Target: a formation energy of -1.335 eV/atom, within 0.050 eV/atom. The candidates are 11 crystals that contain titanium. Their formation energy is calculated one by one with rev-vdW-DF2 in VASP 6.6.1.

For each candidate, the mean nearest-neighbour distance is known from previous calculations. The table collects these values.

```
candidate     structure  mean nearest-neighbour distance (Å)
TiTa2Sn2Se10       P3m1                                 2.65
Zr2TiMoS8          P2/m                                 2.46
Ti3MoTe4Se4        P3m1                                 2.65
TiWTe2Se2          P3m1                                 2.62
Ti2SiGe            Pmmm                                 2.62
Ti2MoSn2Se10         C2                                 2.58
Ti5TeSe8S          P3m1                                 2.55
PbTiO3              R3m                                 2.01
Ti2CrSe4S2         P3m1                                 2.47
Ti2W2TeSe7         P3m1                                 2.57
TiZnPbO4           I4mm                                 2.09
```

Among crystals that contain titanium, a larger mean nearest-neighbour distance mostly goes with a higher formation energy. Earlier results show this. The choice of candidate follows from it.

1. First candidate: PbTiO3. The calculation gives -2.545 eV/atom.
2. Too low. The next pick is Zr2TiMoS8, whose mean nearest-neighbour distance is larger, at 2.46 Å. The result is -1.354 eV/atom.

It matches the target of -1.335 eV/atom. The search stops after two runs.